Selection of films that contain silicon by minimum direct gap

This search looked among 12 films that contain silicon for one with a minimum direct gap of 4.4 eV, within 0.2 eV. Candidates were calculated one after another using r2SCAN in the unnamed code. The table below lists the mean nearest-neighbour distance of the candidates, taken from earlier calculations.

| candidate | crystal structure | film | mean nearest-neighbour distance (Å) |
|---|---|---|---|
| SrCu2SiS4(100) | I-42m | 15.3 Å | 2.280 |
| Si3As3N(0001) | P6_3/m | 5.7 Å | 2.061 |
| Y2Si2O7(110) | C2/m | 10.8 Å | 1.733 |
| Cd2SiO4(010) | Pbam | 4.9 Å | 1.896 |
| LaTaSiGeO8(100) | I-4m2 | 3.5 Å | 1.765 |
| Cd2SiSnP4(100) | I-4 | 5.8 Å | 2.361 |
| ThHfSi2O8(100) | I-4m2 | 6.9 Å | 1.726 |
| Mg2Si(311) | antifluorite | 11.4 Å | 2.595 |
| SiO2(0001) | P3_221 | 7.3 Å | 1.576 |
| HfSiO4(110) | I4_1/amd | 4.7 Å | 1.721 |
| MgSiP2(110) | I-42d | 12.2 Å | 2.292 |
| ZnSiO3(11-20) | R-3 | 4.8 Å | 1.758 |

For films that contain silicon, earlier results indicated that the minimum direct gap is mostly smaller where the mean nearest-neighbour distance is larger. This was used to pick candidates.

The search began with Si3As3N(0001), whose minimum direct gap came out as 1.3 eV. Being too low, this pointed to a crystal with a smaller mean nearest-neighbour distance. The choice was SiO2(0001), with 1.576 Å, and it gave 4.4 eV. The search ended here, since this crystal was the one being looked for.